Which of 11 crystals that contain magnesium has a formation energy of -2.784 eV/atom, within 0.090 eV/atom, is examined here with r2SCAN in VASP, the formation energy being calculated for one candidate at a time.

For each candidate, the mean nearest-neighbour distance obtained in earlier calculations is given in the table below.

| candidate | structure | mean nearest-neighbour distance (Å) |
|---|---|---|
| Mg4HfTiS8 | P222_1 | 2.442 |
| Mg2Zn2SiSnO8 | C2/m | 1.900 |
| Mg6AlSn | P-6m2 | 3.077 |
| Mg4Se3S | Pm-3m | 2.700 |
| Mg2TiSiO6 | R3 | 1.854 |
| Mg7Pd3 | Im-3m | 2.706 |
| Mg3Zn3Cd2Te8 | Cmm2 | 2.724 |
| LaMgAlO4 | I4mm | 1.876 |
| Mg3CdO4 | Pm-3m | 2.196 |
| MgZnO2 | Cm | 1.966 |
| Mg2ZrTiO6 | P4/mmm | 2.074 |

Earlier results indicate that, within crystals that contain magnesium, the formation energy mostly rises with the mean nearest-neighbour distance: those with a larger mean nearest-neighbour distance have a higher formation energy. The search was directed on this basis.

1. Calculation of Mg3CdO4 as the first candidate yields -2.444 eV/atom.
2. The result lies above the target. Accordingly, Mg2ZrTiO6, whose mean nearest-neighbour distance of 2.074 Å is smaller, is calculated next and gives -2.748 eV/atom.

At -2.748 eV/atom, Mg2ZrTiO6 lies within the tolerance, and two runs were required to find it.